Using VASP with PBE, a series of runs for SnPb3S4 (P4/mmm) was made to locate the share of S replaced by Te that gives a density of 6.776 g/cm³ to within 0.030 g/cm³. Runs are restricted to 0, 25, 50, 75 and 100 %.

At 75 %, the initial value is 7.237 g/cm³. A second run at 25 % is needed, since the first value lies above the target and says nothing about the direction. It returns 6.981 g/cm³. The last step went in the right direction but not far enough, so the next run is at 0 %, which gives 6.770 g/cm³. That is close enough to 6.776 g/cm³, and the search concludes after three runs. Between the runs, interpolation gives about 0.7 % as the setting for exactly 6.776 g/cm³.